Using PBE in the unnamed code, I calculated the density for one candidate at a time, to find which of 12 crystals that contain sulfur reaches 6.6 g/cm³ within 0.2 g/cm³. The table below lists the mean atomic mass of each candidate, which was known beforehand:

| candidate | structure | mean atomic mass (u) |
|---|---|---|
| Zr3S2 | P-3m1 | 67.56 |
| Sb2S3 | Pnma | 67.94 |
| SbS2 | Cmcm | 61.96 |
| BeS2 | P-42_1m | 24.38 |
| BeS | wurtzite | 20.54 |
| Zr3SeS2 | Cmmm | 69.46 |
| W2S | P6_3/mmc | 133.25 |
| BeCd2S3 | Cmc2_1 | 55.00 |
| Sb3S | Cu3Au type | 99.34 |
| BeCd2S3 | P4/mmm | 55.00 |
| Mg3BeS | P4mm | 22.80 |
| Au2TeS3 | P-6m2 | 102.95 |

To choose the next candidate, I relied on earlier results for crystals that contain sulfur: those with a higher mean atomic mass mostly show a higher density. The search began with W2S, which gave 14.7 g/cm³. The result being too high, the next candidate was BeCd2S3 (Cmc2_1), which has a lower mean atomic mass (55.00 u). It gave 4.3 g/cm³. A linear estimate from the last two results gives a mean atomic mass of about 72.31 u. The closest remaining candidate is Zr3SeS2, with 69.46 u, which gave 5.1 g/cm³. From a linear estimate through the last two results, a mean atomic mass of about 96.57 u would be needed. The nearest candidate left was Sb3S, at 99.34 u, giving 6.7 g/cm³. This crystal is therefore the one sought, found after four runs.